The density of 11 crystals of space group P4/nmm is computed candidate by candidate at the r2SCAN level in the unnamed code until a value of 7.55 g/cm³ within 0.30 g/cm³ is obtained.

The following table gives the mean atomic mass of each candidate, which is known in advance.

```
candidate	mean atomic mass (u)
LaRuAsO	82.7
KZnPF	38.6
CaO	28.0
CaHBr	40.3
Al2As	43.0
SiC	20.0
TlO2	78.8
BaMgPF	52.9
Ta2C	124.6
KScSe2	60.5
BiClO	86.8
```

In previous results for crystals of space group P4/nmm, the mean atomic mass and the density tend to rise together, so a higher mean atomic mass is taken to indicate a higher density when candidates are selected.

The search begins with Al2As, for which a density of 4.06 g/cm³ is calculated. As the result is too low, KScSe2 is calculated next, its mean atomic mass of 60.5 u being higher. It yields 3.78 g/cm³. The value obtained for KScSe2 does not follow the expected trend, suggesting that factors other than mean atomic mass play a role. Further candidates are calculated. A higher mean atomic mass is sought next because the value is too low, and BiClO, with a mean atomic mass of 86.8 u, gives 7.53 g/cm³. The target of 7.55 g/cm³ is thus met by this crystal, and no further candidates were examined.